The aim was to find the pressure at which the volume per atom of Zr2TiGeO8 (Cm) reached 11.999 Å³, within 0.070 Å³. This was answered with PBEsol calculations in VASP. Only the settings 0, 5, 10, 15 and 20 GPa were available for the runs.

A first run at 0 GPa gave 13.093 Å³.
The result up to this point was too high, and pressure lowers the volume per atom. The search therefore went on with 10 GPa, which gave 12.334 Å³.
A linear estimate from the last two runs put the target at about 14.4 GPa. The run was made at 15 GPa, the nearest available, and gave 12.014 Å³.
With 12.014 Å³ at 15 GPa, the target was reached. In all, three runs were made.